Ga3AlN4 (P3m1): tuning the minimum direct gap through the strain along [0001] under uniaxial stress

Calculations with G0W0@PBEsol in VASP are used to find a strain along [0001] under uniaxial stress for Ga3AlN4 (P3m1). At that setting, the minimum direct gap should equal 3.706 eV within 0.006 eV. Before these calculations, all structures were relaxed with PBEsol. Only the settings -1.6, -0.8, 0, +0.8 and +1.6 % can be computed. Values between them are not available.

The search starts at +0.8 %, which gives 3.535 eV. The value is too low, but one run gives no direction. A further run at +1.6 % is needed. It yields 3.444 eV. On a linear estimate, the target lies at about -0.70 %. The nearest setting we can use is -0.8 %. There the value is 3.693 eV. The direction was correct, yet the target was not reached. We continue to -1.6 %. The result is 3.708 eV. The result is close enough to 3.706 eV. The search is complete after four runs. If we interpolate between the runs, exactly 3.706 eV corresponds to about -1.493 %.